The pressure at which the lattice parameter b of Cs4Ge3S3 (Fmm2) attains 10.0700 Å, to within 0.0200 Å, is to be determined. For this purpose, calculations are carried out with PBEsol using GPAW 26.7.0. The settings open to calculation are restricted to 0, 0.5, 1 and 1.5 GPa.

The first run, at 1 GPa, gives 9.9651 Å. The value obtained so far is too low. Since pressure usually shortens the lattice parameters, the next run is made at 0.5 GPa, which gives 10.0376 Å. The direction of the last step was correct, but its size was too small. At 0 GPa, further along, 10.1239 Å is obtained. No setting meets the tolerance. The settings 0 GPa and 0.5 GPa are neighbours, and their results enclose the target of 10.0700 Å without either coming close enough. Of the two, 0.5 GPa comes closest, giving 10.0376 Å. Interpolating linearly between them, the target would be reached at about 0.31 GPa.

For reference, the runs are summarised below in the sequence in which they were made.

```
pressure (GPa)    b (Å)
1                9.9651
0.5             10.0376
0               10.1239
```